At which biaxial strain in the (11-20) plane does the mean nearest-neighbour distance of AlGa4Sb5 (R3m) reach 2.6669 Å, within 0.0020 Å? r2SCAN calculations in VASP answer this. The entries for this crystal cover -1.6, -0.8, 0, +0.8 and +1.6 % and no other settings.

The first run, at 0 %, gives 2.6578 Å. The current result is too low, and stretching a crystal usually moves its atoms apart. The search therefore moves to +1.6 %. This gives 2.6719 Å. Drawing a straight line through the last two runs puts the target near +1.03 %. The closest available setting is +0.8 %, which gives 2.6662 Å. This satisfies the tolerance. No more settings are tried.